Finding the pressure that gives MgH2 (rutile) a wanted density

Here we search for the pressure that gives MgH2 (rutile) a density of 1.523 g/cm³, within 0.020 g/cm³, using CHGNet 0.3.0 in the chgnet package. Keep in mind that runs can be done at 0, 4, 8 and 16 GPa and nowhere in between.

The first run, at 0 GPa, gives 1.431 g/cm³. So far the result is too low. We know that pressure raises the density, so we move to 4 GPa and get 1.516 g/cm³. That is close enough to the target of 1.523 g/cm³, and we are done after two runs.